The question is at which biaxial strain in the (0001) plane the minimum direct gap of SnSe2 (CdI2 type) reaches 1.02 eV, within 0.04 eV. We answer it with HSE06+D3(BJ) calculations in VASP. All structures come from a preceding relaxation carried out with PBE+D3(BJ). The runs can only be carried out at the following settings: -1, 0, +1 and +2 %.

Run 1 is made at 0 %. Result: 1.57 eV. The value is above the target. A single run does not show the direction, so we try +2 % next and obtain 1.01 eV. The result is within the tolerance, which completes the search. In total we made two runs. Between the runs, an interpolation puts the exact target of 1.02 eV near +1.96 %.